The aim here is to find the pressure at which MoSeO4 (Cmmm) has a lattice parameter c of 4.6327 Å, within 0.0040 Å, using PET-OMat-S calculations in UPET 0.3.1. Calculations can be carried out only at 0, 2.5, 5 and 7.5 GPa, so any answer is restricted to these settings.

The search begins with a run at 5 GPa. The result is 4.6558 Å.

Because pressure usually shortens the lattice parameters and the current value is too high, the workflow selects 7.5 GPa as the next setting. It returns 4.6322 Å.

The result is close enough to 4.6327 Å, and the search stops here after two runs.

An interpolation between the runs puts the exact target of 4.6327 Å at roughly 7.45 GPa.